At what biaxial strain in the (0001) plane does the volume per atom of Sb2Te2Se (R-3m) come to 30.49 Å³, within 0.04 Å³? Calculations with PBE+D3(BJ) in SIESTA will settle this. The calculations are limited to a fixed set of settings, namely 0, +1, +2 and +3 %, and no values in between are available.

At 0 %, the starting point, the result is 29.97 Å³. The value so far is too low. Since stretching a crystal usually gives it more volume, the next setting should lie on the side this indicates, and so we take +2 %, which gives 30.48 Å³. That lies within the tolerance of the target, so the search ends here.